**Determination of the biaxial strain in the (001) plane that gave GaAlSb2 (P-4m2) the wanted bulk modulus**

For GaAlSb2 (P-4m2), the biaxial strain in the (001) plane was sought at which the bulk modulus equalled 47.5 GPa to within 0.5 GPa. All runs used PBEsol in Quantum ESPRESSO. No runs could be made outside the settings -1.2, 0, +1.2 and +2.4 %.

Run one was done at 0 % and gave 53.3 GPa.

This was too high. With only one run, the direction was not yet known, so a second run was made at +2.4 %. It gave 47.3 GPa.

The tolerance was met, and the search ended here.